Which of 12 crystals that contain sulfur has a minimum direct gap of 1.8 eV, within 0.1 eV? To find out, I calculated the minimum direct gap with HSE06@PBE in GPAW 26.7.0 for one candidate after another. The geometries were relaxed with PBE in a separate step before I ran these calculations.

Each candidate is listed below with its mean atomic mass, known in advance.

```json
[
  {"candidate": "CdPb5Se2S4", "structure": "C2/m", "mean atomic mass (u)": 119.55},
  {"candidate": "Zn2CdS3", "structure": "P3m1", "mean atomic mass (u)": 56.56},
  {"candidate": "Zn3Pb3TeSe3S2", "structure": "P31m", "mean atomic mass (u)": 103.86},
  {"candidate": "Mg3Cd3Se2S4", "structure": "P3m1", "mean atomic mass (u)": 58.03},
  {"candidate": "Zn2CdTeS2", "structure": "Imm2", "mean atomic mass (u)": 72.48},
  {"candidate": "Na4GeCS6", "structure": "Cm", "mean atomic mass (u)": 30.75},
  {"candidate": "Ca4CSI2", "structure": "C2/m", "mean atomic mass (u)": 57.27},
  {"candidate": "K5AgS3", "structure": "P-62m", "mean atomic mass (u)": 44.39},
  {"candidate": "MgSO4", "structure": "Cmcm", "mean atomic mass (u)": 20.06},
  {"candidate": "WSiGeS6", "structure": "P2", "mean atomic mass (u)": 52.99},
  {"candidate": "MgPbSeS", "structure": "P3m1", "mean atomic mass (u)": 85.63},
  {"candidate": "Mg2TeS", "structure": "R3m", "mean atomic mass (u)": 52.07}
]
```

In my earlier results for crystals that contain sulfur, those with a higher mean atomic mass mostly have a smaller minimum direct gap. I used this to guide the choice, but only within crystals that contain sulfur.

First I calculated CdPb5Se2S4 and got 1.3 eV.

Too low. I picked Zn3Pb3TeSe3S2 next, with a lower mean atomic mass of 103.86 u, and obtained 1.8 eV.

With this result within the tolerance, the search is over after two runs, and this is the crystal I was after.